**Crystals of space group C2/m that contain molybdenum: which one has the wanted formation energy**

Among 15 crystals of space group C2/m that contain molybdenum, one with a formation energy of -0.0589 eV/atom is sought, within 0.0100 eV/atom. The candidates are calculated one by one with PET-OMat-S in UPET.

Earlier calculations give the mean nearest-neighbour distance for every candidate. They are listed here.

```
candidate  mean nearest-neighbour distance (Å)
WMo3N2                                   2.111
NbWMo2                                   2.768
VNi4Mo                                   2.518
W2Mo                                     2.750
TiNi4Mo                                  2.551
W3Mo2Si10                                2.606
Zr4Fe3Mo5                                2.709
TiNbMo2                                  2.724
Ti3Mo4                                   2.658
AgMo7                                    2.694
Pt2MoSnS8                                2.429
Ta2W2Mo3                                 2.754
NbMoAs4                                  2.752
TaW2Mo                                   2.766
TaV2MoC4                                 2.110
```

Earlier results for crystals of space group C2/m that contain molybdenum show a trend. Those with a larger mean nearest-neighbour distance mostly have a higher formation energy. This trend guides the choice of candidates.

For Zr4Fe3Mo5, the first candidate, the formation energy is -0.1226 eV/atom. The last result is too low. A larger mean nearest-neighbour distance should help, so NbWMo2 (2.768 Å) is calculated. It gives -0.0559 eV/atom. The target is met by NbWMo2, with -0.0559 eV/atom, after two runs.